**How the strain along [111] under uniaxial stress is chosen to give Cs2AgBiBr6 (Fm-3m) a wanted volume per atom**

Here it is shown how the strain along [111] under uniaxial stress can be found at which the volume per atom of Cs2AgBiBr6 (Fm-3m) equals 36.31 Å³ to within 0.01 Å³. Each run is a calculation with PET-MAD-S 1.6 in UPET. The choice of settings is limited, since a run can be set up only at -2.25, -1.5, -0.75 and 0 %.

At 0 %, the first run gives 36.39 Å³. The result obtained so far is too high. This can be corrected by using the fact that stretching a crystal usually gives it more volume. On that basis −1.5 % is chosen, giving 36.22 Å³. From the last two runs, a straight line gives about −0.71 % for the target. The closest available setting, −0.75 %, is chosen, and 36.30 Å³ is found. The result is close enough to the target, 36.31 Å³, and no further runs are needed. In total, three runs were made.

In the following table, the runs are shown in the sequence in which they were made.

```
strain (%)  volume per atom (Å³)
0                          36.39
−1.5                       36.22
−0.75                      36.30
```